# Finding the strain along [100] under uniaxial stress that gives TiNbN2 (P4/mmm) the wanted transverse strain

We want to find the strain along [100] under uniaxial stress at which TiNbN2 (P4/mmm) has a transverse strain of 0.6 %, within 0.1 %. The runs are done with PBE in Quantum ESPRESSO. Keep in mind that calculations are available only at -2, -1, +1 and +2 %, so the answer has to be one of these settings.

The calculation at +1 % comes out at -0.3 %. So far the result is too low. Recall that a crystal that is stretched in one direction usually shrinks across it. Following that, we try -2 % next and obtain 0.6 %. That is within the tolerance, which ends the search after two runs.